### Which pressure gives Ca2SiO4 (I4/mmm) the wanted density

This entry searches for the pressure at which Ca2SiO4 (I4/mmm) has a density of 4.05 g/cm³, within 0.02 g/cm³. All runs use PBEsol in VASP 6.6.1. Runs are available only at 0, 4, 8 and 16 GPa.

Run 1 at 0 GPa gives 3.87 g/cm³.

Current value: too low. It is known that pressure raises the density. That points to 4 GPa, which gives 3.96 g/cm³.

By a straight line through the last two results, the target lies near 8.0 GPa. So the next run is at 8 GPa. It gives 4.04 g/cm³.

That is close enough to 4.05 g/cm³. Search done after three runs.